The density of SiO2 (P3_221) depends on the biaxial strain in the (11-20) plane. The setting at which it reaches 2.728 g/cm³, within 0.008 g/cm³, is located here by calculations with non-SCC DFTB in DFTB+ 25.1. Calculations can be performed only at the following settings: -1.5, -0.75, 0, +0.75 and +1.5 %.

The first run, at −1.5 %, gives 2.784 g/cm³. At this stage the result is too high. It is known that stretching a crystal usually lowers its density, and the search therefore moves to 0 %, where the value is 2.705 g/cm³. Drawing a straight line through the two most recent results, one expects the target at roughly −0.44 %. At −0.75 %, the nearest setting to this, the value is 2.746 g/cm³. Between the adjacent settings −0.75 % and 0 % the result passes the target of 2.728 g/cm³, yet neither falls within the tolerance. Interpolating linearly gives about −0.42 % as the point where the target would be reached. Of the two, −0.75 % comes closest, at 2.746 g/cm³.